Screening crystals with the hcp structure for a specified Young's modulus

The question was which of 11 crystals with the hcp structure has a Young's modulus of 71.54 GPa, within 10.00 GPa. The Young's modulus was calculated with PET-OMAD-S in UPET, for one candidate at a time. Earlier calculations have already provided the mean nearest-neighbour distance of every candidate. These values are listed here:

```
candidate  mean nearest-neighbour distance (Å)
Pd                                      2.7194
Os                                      2.6676
Re                                      2.7306
Zr                                      3.1484
Ba                                      4.3518
Be                                      2.2018
Hf                                      3.0935
Ti                                      2.8393
Tc                                      2.6878
Al                                      2.8248
Sc                                      3.1665
```

Among crystals with the hcp structure, earlier results indicate that the Young's modulus is mostly lower where the mean nearest-neighbour distance is larger. This served as a guide in the search.

First, Be was calculated, with a result of 292.10 GPa. To bring the result down, Ti was taken next, as its mean nearest-neighbour distance of 2.8393 Å is larger. It gave 124.85 GPa. A linear estimate from the last two results places the target at a mean nearest-neighbour distance of about 3.0425 Å. The nearest remaining candidate is Hf, at 3.0935 Å, which gave 117.10 GPa. The result exceeded the target, and Zr, whose mean nearest-neighbour distance was 3.1484 Å, was chosen for its larger mean nearest-neighbour distance. It gave 77.69 GPa. The target of 71.54 GPa is met within the tolerance, so this crystal is the one that was sought.